The aim here is to find the biaxial strain in the (0001) plane that gives ScZnInO4 (R3m) a band gap of 1.796 eV within 0.005 eV. All calculations were done with PBEsol in VASP. Only -2, -1, 0, +1 and +2 % can be used as settings.

The first run, at 0 %, gives 1.770 eV. The result falls short of the target, but from one run I cannot tell whether to increase or decrease the setting. A second run at +2 % gives 1.691 eV. A straight line through the last two runs reaches the target at about -0.7 %. The nearest available setting is -1 %, which gives 1.784 eV. The change was in the right direction but too small. Going further, to -2 %, gives 1.796 eV. This is within the tolerance of the target, so I stopped the search here.